We seek, among 12 crystals that contain zinc, a crystal whose mean nearest-neighbour distance equals 2.3620 Å to within 0.0300 Å, calculating the mean nearest-neighbour distance of each candidate in turn with UPET using PET-MAD-S 1.6. The table below gives the mean atomic mass of each candidate, which is known beforehand.

| candidate | structure | mean atomic mass (u) |
|---|---|---|
| ZnCd2C3N6 | C2/m | 34 |
| Zn3Cd3Te4S2 | Pm | 92 |
| MgZn7Se2S6 | P3m1 | 52 |
| ZnCdTeSe | P3m1 | 96 |
| Zr6ZnNi | Pm-3 | 84 |
| Zn4TeS3 | P-43m | 61 |
| Mg3ZnSe2S2 | Cmm2 | 45 |
| ZnCd4S5 | Imm2 | 68 |
| Zn8Te3Se2S3 | Pm | 72 |
| Zn2AsI | R-3m | 83 |
| Na2ZnHgH6 | Fm-3m | 32 |
| ZnHgS2 | P6_3mc | 83 |

Among crystals that contain zinc, earlier results indicate that a higher mean atomic mass mostly goes together with a larger mean nearest-neighbour distance, which served as a guide in selecting the next candidate.

Beginning with ZnHgS2, one obtains a mean nearest-neighbour distance of 2.3924 Å. As the result exceeds the target, the search turns to a crystal with a lower mean atomic mass, namely Zn8Te3Se2S3 (72 u), and obtains 2.4330 Å. The value for Zn8Te3Se2S3 departs from the target rather than approaching it, a reminder that the mean atomic mass is not the only factor involved. Because the last value is too high, ZnCd4S5 is chosen next for its lower mean atomic mass of 68 u, yielding 2.4592 Å. Contrary to the guiding rule, the result for ZnCd4S5 lies further from the target, so factors other than the mean atomic mass also play a part. As the result exceeds the target, the search turns to a crystal with a lower mean atomic mass, namely Zn4TeS3 (61 u), and obtains 2.3950 Å. On a linear estimate from the two latest results, the target corresponds to a mean atomic mass of roughly 57 u, so MgZn7Se2S6 (52 u), the closest of those left, is calculated next and yields 2.3555 Å. As this result meets the target within the tolerance, this crystal is the one being looked for, and the search was complete after five runs.